## A target formation energy sought within crystals that contain strontium

Which of 8 crystals that contain strontium has a formation energy of −1.31 eV/atom, to within 0.10 eV/atom? Candidates are calculated one after another with MACE-MPA-0 in MACE 0.3.16. Previous calculations give the following values of the volume per atom for the candidates.

| candidate | structure | volume per atom (Å³) |
|---|---|---|
| SrMg2O3 | Immm | 12.575 |
| Ba2SrTi3O9 | Pmm2 | 13.046 |
| NaSr3IrO6 | R-3c | 14.518 |
| SrAl2SnO6 | I-42m | 10.740 |
| SrCaZrTiO6 | F-43m | 13.246 |
| BaSrSn | Imm2 | 43.138 |
| Sr2Zr2TeSe5 | Amm2 | 30.521 |
| Sr3SnSe | P3m1 | 39.723 |

Earlier results for crystals that contain strontium show that those with a larger volume per atom mostly have a higher formation energy. This trend guides the choice of the next candidate.

1. The initial calculation, for SrMg2O3, returns −2.79 eV/atom.
2. This lies below the target. With its larger volume per atom of 30.521 Å³, Sr2Zr2TeSe5 is calculated next and gives −1.42 eV/atom.
3. With the value too low, Sr3SnSe is chosen next for its larger volume per atom of 39.723 Å³. The calculation returns −0.87 eV/atom.

After three runs, the search is closed without a result. The rule used to select candidates, taken together with the values already computed, places the required volume per atom between 30.521 Å³ and 39.723 Å³. No untried candidate lies in this range. Of the crystals examined, Sr2Zr2TeSe5 came nearest, with −1.42 eV/atom.